### Which of the crystals that contain rhenium comes closest to the wanted maximum zone-centre phonon frequency without LO shift

The search concerns 9 crystals that contain rhenium. The aim is to find one with a maximum zone-centre phonon frequency without LO shift of 630.2 cm⁻¹ ± 20.0 cm⁻¹, calculating the candidates one at a time with PBEsol in the unnamed plane-wave code.

Listed below is the mean atomic mass, already available, for each candidate.

```
candidate        mean atomic mass (u)
ReW3 (P2/m)                    184.43
ReW (CsCl type)                185.03
BaReF6 (R-3m)                   54.69
ZrNb2Re (P2/m)                 115.81
OsRe3 (Pm-3n)                  187.22
Zr2V2ReW (C2/m)                109.06
SrReTeO6 (P312)                 55.27
TaReMoP3 (P-6)                  92.67
Re3Si (Pm-3n)                  146.68
```

Among crystals that contain rhenium, a higher mean atomic mass has mostly gone with a lower maximum zone-centre phonon frequency without LO shift in earlier results. The choice of candidates follows this. For the first candidate, TaReMoP3, the calculated maximum zone-centre phonon frequency without LO shift is 432.6 cm⁻¹. The result falls short of the target. The next candidate should have a lower mean atomic mass, and BaReF6, at 54.69 u, is chosen. It yields 619.7 cm⁻¹. The search is complete. This crystal is the one that was looked for.